Target: lattice parameter a of 4.26 Å (tolerance 0.03 Å). Candidates: 12 crystals of space group P3m1 that contain arsenic. Method: MACE-MPA-0, MACE 0.3.16, one candidate per run. Known values of mean atomic mass for all candidates:

```
candidate    mean atomic mass (u)
AlIn2As3                     80.2
AlB3As2N2                    29.7
AlGa5SbAs5                   72.7
Al3InAs2N2                   46.7
Ga3AsPN                      54.8
AlBiAsP                      85.5
AlIn2AsP2                    65.6
Al3Sb3As4N2                  64.5
In3SbAs2                    102.7
Ga2AsP                       61.3
Al8Sb3As3P2                  54.2
SrZn2AsP                     64.9
```

For crystals of space group P3m1 that contain arsenic, earlier results indicate that the lattice parameter a is mostly larger where the mean atomic mass is higher. Candidates are selected accordingly.

Candidate 1: SrZn2AsP, result 4.20 Å.

The result falls short of the target. The next choice, AlIn2AsP2, has a higher mean atomic mass of 65.6 u and gives 4.15 Å.

The result for AlIn2AsP2 moved away from the target, contrary to the rule of thumb. Mean atomic mass is therefore not the only factor. Since the value is below the target, AlGa5SbAs5 is chosen for its higher mean atomic mass (72.7 u). Result: 4.11 Å.

For AlGa5SbAs5, the deviation from the target increased despite the trend in mean atomic mass. The rule of thumb does not hold in every case. Since the value is below the target, AlIn2As3 is chosen for its higher mean atomic mass (80.2 u). Result: 4.26 Å.

This is the crystal being searched for, and the search ends.